Screening crystals that contain caesium for a target band gap

We look for a crystal among 12 crystals that contain caesium whose band gap is 1.445 eV, to within 0.100 eV. Each candidate is calculated in turn, using r2SCAN in GPAW 26.7.0. Earlier calculations give the formation energy for every candidate. The following table lists them.

| candidate | structure | formation energy (eV/atom) |
|---|---|---|
| CsHgIBr2 | P4/mmm | -1.221 |
| CsRbAl2As2O7 | Imm2 | -2.281 |
| CsHgBr3 | cubic perovskite | -1.308 |
| CsAu3Te2 | P-3m1 | -0.464 |
| Cs2SnBr2Cl4 | I4/mmm | -1.728 |
| CsGeIBr2 | P4/mmm | -1.242 |
| Cs2Y2Hg2Se5S | Amm2 | -1.487 |
| Cs2Se | antifluorite | -1.287 |
| CsSb | P6_3/mmc | 0.529 |
| Cs2InAgCl6 | Fm-3m | -1.687 |
| Cs2BaSnBr2Cl4 | I4/mmm | -2.027 |
| Cs2CdPbBr3Cl3 | Pmmm | -1.682 |

For crystals that contain caesium, earlier results link the formation energy and the band gap. Where the formation energy is higher, the band gap is mostly smaller. This guides the selection.

The calculation for CsGeIBr2 comes first. It yields 0.541 eV. The target is higher than this result. A candidate with a lower formation energy is therefore chosen. Cs2InAgCl6, at -1.687 eV/atom, gives 1.564 eV. From a linear estimate through the last two points, the target lies at a formation energy of about -1.635 eV/atom. Cs2CdPbBr3Cl3, at -1.682 eV/atom, comes closest and returns 1.481 eV. The tolerance is met by this crystal. The search took three runs in total.